At which biaxial strain in the (001) plane does the density of Ba2SrTi3O9 (Cmmm) come to 5.706 g/cm³? The tolerance is 0.020 g/cm³. Runs are done with PBEsol in Quantum ESPRESSO. The choice is limited to -3, -1.5, 0, +1.5 and +3 %. Runs at other settings are not possible.

First setting 0 %. The value comes out as 5.835 g/cm³.

The result is too high. From physics, stretching a crystal usually lowers its density. That points to +1.5 % as the next setting. +1.5 % gives 5.719 g/cm³. This lies within the tolerance. The search ends.